**Search for a target minimum direct gap among crystals that contain phosphorus**

Among 10 crystals that contain phosphorus, a crystal with a minimum direct gap of 2.705 eV, within 0.050 eV, was sought by calculating the minimum direct gap of one candidate after another with HSE06@PBE in GPAW 26.7.0. The atomic positions and cell shapes had been optimized beforehand with PBE.

For all candidates, the mean atomic mass is known beforehand, as shown below.

```
candidate         mean atomic mass (u)
B2PN (R3m)                       16.65
InAgPCl (P3m1)                   72.28
Al2InP3 (Pmm2)                   43.62
MgSiP2 (Pna2_1)                  28.58
AlIn3AsP3 (R3m)                  67.41
RbPH2O4 (P2_1/m)                 22.81
Ga3AsP2 (P3m1)                   57.67
LiBeP (P4/nmm)                   15.64
Li2PtP2O7 (Imma)                 31.91
K2Na2PBr (P4mm)                  39.18
```

Earlier results for crystals that contain phosphorus show that those with a higher mean atomic mass mostly have a smaller minimum direct gap, and this trend guided the choice.

A calculation for AlIn3AsP3, the first candidate, yields 1.408 eV.

The result lies below the target, and the search moves to a lower mean atomic mass. For Ga3AsP2 (57.67 u) the calculation yields 1.754 eV.

Drawing a straight line through the last two points suggests a mean atomic mass of roughly 30.90 u, and Li2PtP2O7, at 31.91 u, is the closest candidate left. Its value is 2.582 eV.

According to a linear estimate, the target corresponds to a mean atomic mass of about 28.08 u. The candidate closest to this among those left is MgSiP2 (28.58 u), with a result of 2.678 eV.

Its result meets the target of 2.705 eV within the tolerance, which identifies it as the crystal sought.